The aim is the biaxial strain in the (001) plane that brings the density of Ba2YNbO6 (Fm-3m) to 6.00 g/cm³, within 0.01 g/cm³. Calculations with r2SCAN in VASP answer this. Computations were restricted to -0.75, 0, +0.75 and +1.5 %.

The calculation at 0 % comes first and gives 6.06 g/cm³. The value so far is too high. Since stretching a crystal usually lowers its density, the next setting is +1.5 %, which gives 5.93 g/cm³. From a straight line through the last two results, the target lies at about +0.69 %. We run at +0.75 %, the nearest setting available, and obtain 6.00 g/cm³. This is within tolerance of the target, and the search ends.